**The biaxial strain in the (0001) plane at which AlGaO3 (R3c) reaches a given band gap**

For AlGaO3 (R3c), which biaxial strain in the (0001) plane gives a band gap of 3.658 eV, within 0.040 eV? Each run is a WC calculation in SIESTA 5.4.2. The crystal structures were relaxed beforehand with a different method, LDA. The calculations can be done at 0, +1.2, +2.4 and +3.6 % and at no other setting.

At 0 %, the first run gives 4.116 eV.

The first run used a setting at one end of the range. Its result was too high. Only settings on one side remain. The next run uses +2.4 % and gives 3.675 eV. The result is close enough to the target 3.658 eV. No further run is needed.